Among 10 crystals of three elements, we seek a net spin moment per atom of 0.711 μB, allowing a deviation of 0.010 μB. Calculations with r2SCAN in the unnamed code proceed one candidate at a time. The crystal structures used here come from an earlier relaxation with PBEsol.

Earlier calculations give the density of states near the Fermi level of each candidate, as the following table lists.

```
candidate,structure,DOS within 0.2 eV of the Fermi level (states/eV per atom)
Na2MnN2,P-3m1,0.27
ScCrH2,Pmmm,0.29
HfMnCo,Imma,0.88
MnFeP2,Pmn2_1,0.61
HoRu2Sn2,I4/mmm,1.36
CoNi2Cu2,R3m,0.80
Ti2Al3Co3,R3m,0.85
CoNiB,Ima2,0.73
VCo2Sn,Heusler,0.81
SrRuO3,cubic perovskite,0.23
```

Among crystals of three elements, a higher density of states near the Fermi level mostly goes with a larger net spin moment per atom, as earlier results show. The search uses this relation to choose its candidates.

For MnFeP2, our first candidate, the calculation yields 0.422 μB. This result is too low, so we turn to a crystal with a higher density of states near the Fermi level: HoRu2Sn2, whose density of states near the Fermi level is 1.36 states/eV per atom. It gives 0.713 μB. This is the crystal the search looks for, and the search ends after two runs.